Which of 10 crystals of three elements has a minimum direct gap of 4.009 eV, to within 0.200 eV? Candidates are calculated one after another with HSE06@PBE in GPAW. All structures used here were previously relaxed with LDA.

The values of the mean atomic mass, known beforehand for all candidates, are given in the table below.

```
candidate	structure	mean atomic mass (u)
MgZnSe2	P3m1	62
ZrHf3S8	C2/m	74
CsCaH3	cubic perovskite	35
YAgSe2	P3m1	89
CaHfO3	cubic perovskite	53
ZrSnO3	cubic perovskite	52
Al3AsP2	I-4m2	36
GaInTe3	Cm	113
Mg3ZnSe4	P3m1	57
CsSbF6	R-3	46
```

Earlier results for crystals of three elements show that those with a higher mean atomic mass mostly have a smaller minimum direct gap. This trend guides the choice of the next candidate.

The first candidate is CaHfO3, whose minimum direct gap comes out as 5.942 eV. Too high, so ZrHf3S8 is tried next, with a higher mean atomic mass of 74 u. Its result is 1.187 eV. Linear estimation from the two latest results points to a mean atomic mass near 62 u. The remaining candidate closest to this is MgZnSe2 (62 u), for which the result is 2.774 eV. This lies below the target. With its lower mean atomic mass of 57 u, Mg3ZnSe4 is calculated next and gives 3.059 eV. The search ends here without a match. Judging by the results obtained so far and by the rule that guided the search, the crystal sought should have a mean atomic mass between 53 u and 57 u, yet none of the candidates not yet computed falls within that interval. The closest value found was that of Mg3ZnSe4, at 3.059 eV.